Our goal here: a lattice parameter c of 12.35 Å for CuPt (R-3m), within 0.02 Å, by choosing the right pressure. All runs are done with PBEsol in the unnamed code. Calculations are limited to this set: 0, 5, 10, 15 and 20 GPa.

Starting at 5 GPa, we obtain 12.60 Å. We know that pressure usually shortens the lattice parameters. With the current value too high, that points towards 10 GPa, and the run there gives 12.51 Å. From the last two runs, a linear estimate puts the target at roughly 18.9 GPa. We run at 20 GPa, as close as we can get, and obtain 12.35 Å. That falls within the tolerance, so the search is finished.